The aim is to find the biaxial strain in the (11-20) plane at which the density of TaNbC (P-3m1) equals 11.202 g/cm³ to within 0.020 g/cm³. Calculations were performed with r2SCAN in the unnamed code. The computed settings are restricted to -1.5, -0.75, 0, +0.75 and +1.5 %.

The first run, at 0 %, gives 11.328 g/cm³. It is known that stretching a crystal usually lowers its density. As the value so far is too high, the next run used +1.5 % and yielded 11.097 g/cm³. From a straight line through the previous two runs, the target is expected at about +0.82 %. The next run was therefore made at +0.75 % and gives 11.215 g/cm³. The result agrees with the target of 11.202 g/cm³ within the tolerance, so no further runs were made.